This search covers 11 crystals of space group P6_3mc that contain tellurium. The target is a band gap of 1.54 eV, with a tolerance of 0.07 eV, and I calculate the candidates singly with PBE in VASP. Before choosing, I collected the volume per atom of each candidate from earlier calculations, as shown in the following table.

| candidate | volume per atom (Å³) |
|---|---|
| Be3Te2Se | 21.1 |
| Mg2CdTe3 | 35.1 |
| Te | 48.1 |
| ZnBe2Te3 | 24.9 |
| MgZn2Te3 | 31.2 |
| Cd3Te2Se | 34.1 |
| Mg2ZnTe3 | 32.8 |
| Zn2CdTe3 | 31.8 |
| Zn2BeTe3 | 27.3 |
| CdHg2Te3 | 36.7 |
| HgTe | 36.8 |

To choose the next candidate, I relied on earlier results for crystals of space group P6_3mc that contain tellurium: in these, a larger volume per atom mostly comes with a smaller band gap.

1. The first calculation, for Cd3Te2Se, gives 0.27 eV.
2. Since the result is too low, I moved to Be3Te2Se, whose volume per atom is smaller at 21.1 Å³. The result is 2.08 eV.
3. Drawing a straight line through the two latest results suggests a volume per atom of roughly 25.0 Å³. The closest remaining crystal is ZnBe2Te3, at 24.9 Å³, which yields 1.66 eV.
4. A straight line through the last two results puts the target at a volume per atom of about 26.0 Å³. Of the remaining candidates, Zn2BeTe3 comes nearest (27.3 Å³), and it gives 1.57 eV.

This is the crystal I was looking for, so the search ends after four runs.